Determination of the pressure at which RuO2 (rutile) attains a prescribed volume per atom

For RuO2 (rutile), the pressure is sought at which the volume per atom amounts to 10.24 Å³, with a tolerance of 0.01 Å³. Calculations with PBEsol in Quantum ESPRESSO 7.5 serve to find it. The settings open to calculation are restricted to 0, 1.5, 3 and 4.5 GPa.

At 0 GPa, the first run yields 10.29 Å³. The value obtained so far is too high. Since pressure lowers the volume per atom, the next run is made at 1.5 GPa, which gives 10.23 Å³. Since this falls within the tolerance, the search is complete, two runs having been made.